We look for the biaxial strain in the (001) plane that brings the density of Ba2NbFeO6 (P4/mmm) to 6.680 g/cm³, within 0.020 g/cm³, using PBEsol calculations in GPAW. Only the settings -3, -1.5, 0, +1.5 and +3 % are available for calculation.

A first calculation at 0 % yields 6.569 g/cm³. The value so far is too low. Since stretching a crystal usually lowers its density, the next run moves to −3 %, which gives 6.755 g/cm³.

A linear estimate places the target around −1.8 %. We take the nearest setting, −1.5 %, and obtain 6.667 g/cm³. This one is within the tolerance, and the search finishes.